# Tuning the ionisation energy of Li2HCl (R-3m) by thickness of a film with (11-20) faces

Exercise: at which thickness of a film with (11-20) faces does the ionisation energy of Li2HCl (R-3m) reach 5.231 eV, within 0.020 eV? We answer this with LDA calculations in Quantum ESPRESSO. The geometries used here come from an earlier relaxation with r2SCAN. Consider only 5, 8.3, 11.6 and 15 Å, since runs at any other setting are not possible here.

The first run, at 15 Å, gives 5.611 eV. At the outermost setting the value is too high. The remaining candidates all lie on one side, and the next is 11.6 Å. This run gives 5.525 eV.

We proceed further, to 8.3 Å, because the previous step fell short. It gives 5.387 eV. The value moved toward the target but did not reach it, so we continue to 5 Å. The result is 5.239 eV. The value is accepted. In total, four runs were made.

The runs described above are listed below in the order in which they were made.

| thickness (Å) | ionisation energy (eV) |
|---|---|
| 15 | 5.611 |
| 11.6 | 5.525 |
| 8.3 | 5.387 |
| 5 | 5.239 |